To find a mean nearest-neighbour distance of 2.383 Å within 0.030 Å among 11 crystals of three elements, candidates are calculated one at a time with PET-OMat-S in UPET. The known mean atomic mass of the candidates is as follows:

| candidate | structure | mean atomic mass (u) |
|---|---|---|
| Pd3PtSi4 | Cmc2_1 | 78 |
| FePdPt2 | I4/mmm | 138 |
| NiMoSi | half-Heusler | 61 |
| Hf3WO8 | P2/m | 71 |
| Cd3HgSe4 | R-3m | 107 |
| Si2SnC | Fmm2 | 47 |
| InAuPd2 | P4_2/mmc | 131 |
| Ga3AsP2 | P3m1 | 58 |
| TiCdN2 | R-3m | 47 |
| TiAlC2 | P4/mmm | 25 |
| AgPS3 | C2/m | 47 |

The choice uses the trend found earlier for crystals of three elements: a higher mean atomic mass mostly comes with a larger mean nearest-neighbour distance.

1. First, FePdPt2 is calculated, giving 2.750 Å.
2. The value exceeds the target, so Pd3PtSi4, with a lower mean atomic mass of 78 u, comes next and gives 2.447 Å.
3. The straight line through the last two results reaches the target near a mean atomic mass of 65 u. The nearest candidate left is NiMoSi (61 u), with 2.419 Å.
4. This is too high, so a crystal with a lower mean atomic mass follows: Ga3AsP2 (58 u), which gives 2.399 Å.

This result is within tolerance of the target, so this is the crystal sought.